**Finding the pressure that gives Fe7NiB4 (Amm2) the wanted lattice parameter b**

We seek the pressure at which Fe7NiB4 (Amm2) attains a lattice parameter b of 7.0380 Å to within 0.0040 Å, determining it through PBE calculations in the unnamed plane-wave code. In practice this question can only be addressed at 0, 2.5, 5 and 10 GPa, since these are the only settings at which runs are possible.

The opening run is made at 2.5 GPa and returns 7.1003 Å. The result so far was too high, and since pressure usually shortens the lattice parameters, the next run used 5 GPa, which gave 7.0785 Å.

Linear estimation from the two most recent results places the target near 9.6 GPa. The closest setting on offer is 10 GPa, where the result is 7.0386 Å. This lies within the tolerance, and the search ended there.